Calculations with rev-vdW-DF2, carried out in CP2K for one candidate after another, are used to find which of 10 crystals of space group P2/m has a lattice parameter b of 3.5845 Å within 0.0200 Å. The following table gives the mean atomic mass, known already, for all candidates.

```json
[
  {"candidate": "InAgAu2Sn4", "mean atomic mass (u)": 136.43},
  {"candidate": "WSnTe4", "mean atomic mass (u)": 135.49},
  {"candidate": "ZrHfCN", "mean atomic mass (u)": 73.93},
  {"candidate": "HfPdS4", "mean atomic mass (u)": 68.86},
  {"candidate": "HfPtSe4", "mean atomic mass (u)": 114.91},
  {"candidate": "ZrPtS4", "mean atomic mass (u)": 69.09},
  {"candidate": "HfSnSe2S2", "mean atomic mass (u)": 86.54},
  {"candidate": "HfPdTe4", "mean atomic mass (u)": 132.55},
  {"candidate": "HfPdSe4", "mean atomic mass (u)": 100.13},
  {"candidate": "TaGaSe4", "mean atomic mass (u)": 94.43}
]
```

For crystals of space group P2/m, earlier results link a higher mean atomic mass to a larger lattice parameter b in most cases. The choice of the next candidate follows this rule.

We begin with ZrPtS4, which gives 3.6190 Å. This is too high, so a crystal with a lower mean atomic mass comes next: HfPdS4, with 68.86 u. It gives 3.6012 Å. The crystal sought is therefore this one, found within the tolerance of the target after two runs.